Finding the strain along [001] under uniaxial stress at which GaInCu2Te4 (I-4) has the desired volume per atom

For GaInCu2Te4 (I-4), the strain along [001] under uniaxial stress is sought at which the volume per atom equals 28.04 Å³ to within 0.02 Å³. The calculations use PBEsol in GPAW. Runs may be made at -1.5, 0, +1.5 and +3 %. No other settings are possible.

A first run is made at 0 %. It gives 28.11 Å³. It is known that stretching a crystal usually gives it more volume. With the current value too high, this points to −1.5 % as the next setting, which gives 28.00 Å³. Since −1.5 % and 0 % are neighbours among the available settings and bracket the target of 28.04 Å³ without either meeting the tolerance, no suitable setting exists. The better of the pair is −1.5 %, which gives 28.00 Å³. A linear fit between the two results puts the crossing at about −1.0 %.